At which biaxial strain in the (001) plane does the minimum direct gap of Si2Ge3SnN8 (Imm2) reach 1.93 eV, within 0.03 eV? I answer this with PBEsol calculations in VASP 6.6.1. Runs were possible only at -2, -1, 0, +1 and +2 %, so the answer is limited to these settings.

My first run is at -2 % and yields 2.44 eV.
At the extreme setting used first, the computed value is too high. The remaining settings lie on a single side, and -1 % is taken next. It gives 2.39 eV.
I move further in the same direction to +1 %, since the last step was not enough. This gives 2.08 eV.
A linear estimate from the last two runs puts the target near +2.0 %, so I run at +2 %, the closest available setting. It gives 1.93 eV.
With this, the search is done. The result is within the tolerance, and it took four runs.